Matching a target band gap within a set of crystals that contain aluminium

The question is which of 12 crystals that contain aluminium reaches a band gap of 2.288 eV within 0.300 eV. Calculations with evGW0@r2SCAN in VASP address one candidate at a time. Structures: relaxed with r2SCAN prior to these calculations. Candidates and their known mean atomic mass:

```
candidate   structure  mean atomic mass (u)
AlInBAs3           Cm                 62.90
AlCu2BSe4         I-4                 60.10
AlIn2AsP2          Cm                 65.58
Al2O3            C2/m                 20.39
BaHfAl2O6      P4/mmm                 46.58
Al3GaO6            R3                 24.67
AlGa7N8          P3m1                 39.19
BaZrAl2O6      P4/mmm                 37.85
Mg2Al3GaO8         Cm                 23.38
LaYAl2O6        P-3m1                 37.78
AlGa2Sb3        I-4m2                 88.62
Ca2AlAgS4       I-42m                 42.91
```

Earlier results for crystals that contain aluminium show that those with a higher mean atomic mass mostly have a smaller band gap. This guides the choice of candidates.

Starting with LaYAl2O6, the calculation gives 5.447 eV. Above target. AlInBAs3, whose mean atomic mass is higher at 62.90 u, gives 1.070 eV. By a linear estimate from the last two results, the target lies at about 55.91 u in mean atomic mass. Next is AlCu2BSe4 (60.10 u): 2.374 eV. This crystal matches the target of 2.288 eV. The search ends after three runs.